# The change in volume per atom of point defects in crystals that contain sulfur and the search for a given value

I searched 11 point defects in crystals that contain sulfur for a change in volume per atom of −1.183 %, allowing 0.200 %. The calculations were made with PET-OMat-S+D3(BJ) in UPET, one candidate after another. The table below lists the distance to the site's neighbours of each candidate, as known from earlier calculations.

| candidate | crystal structure | defect | mean distance to neighbours (Å) |
|---|---|---|---|
| Mo4Se3S5 | Cm | 25% Sc | 2.5532 |
| Hf3TiSe3S5 | P3m1 | Bi-doped, cell of 48 atoms | 2.7401 |
| Zn2Hg2SeS3 | P3m1 | In-doped, cell of 48 atoms | 2.5567 |
| BPS4 | I222 | 16.7% Ge, +2.4% biaxial strain in the (001) plane | 2.2166 |
| WMoTeS3 | P3m1 | P-doped, cell of 24 atoms | 2.4603 |
| GaInS2 | P6_3mc | Co-doped, cell of 32 atoms | 2.2988 |
| Al4Se3S | P3m1 | Ge-doped, cell of 32 atoms | 2.4885 |
| ZrTiSn2S8 | P3m1 | 4.17% P | 2.4628 |
| Sb2S3 | Pnma | 8.33% P | 2.5909 |
| Ga2In2Se3S | P3m1 | Cl-doped, cell of 32 atoms | 2.6272 |
| PtSnSe2S2 | Pm | P-doped, cell of 24 atoms | 2.5174 |

To choose the next candidate, I relied on earlier results for point defects in crystals that contain sulfur: those with a larger distance to the site's neighbours mostly show a larger change in volume per atom. The search began with Cl-doped Ga2In2Se3S, which gave 1.746 %. The result being too high, the next candidate was ZrTiSn2S8 with 4.17% P, which has a smaller distance to the site's neighbours (2.4628 Å). It gave −0.494 %. A linear estimate from the last two results gives a distance to the site's neighbours of about 2.4122 Å. The closest remaining candidate is P-doped WMoTeS3, with 2.4603 Å, which gave −1.208 %. This is the crystal sought. The search took three runs in total.